Target: transverse strain of SiC (P6_3mc) equal to -0.22 % ± 0.03 %, varying the strain along [11-20] under uniaxial stress. Method: Tersoff, run in LAMMPS. The set of permitted settings is restricted to -1.5, -0.75, +0.75 and +1.5 %.

At +0.75 % the calculation yields -0.12 %. Present result: too high. Relevant relation: a crystal that is stretched in one direction usually shrinks across it. Next setting: +1.5 %. Result at +1.5 %: -0.24 %. With this result the target of -0.22 % is reached within the tolerance, and the search stops.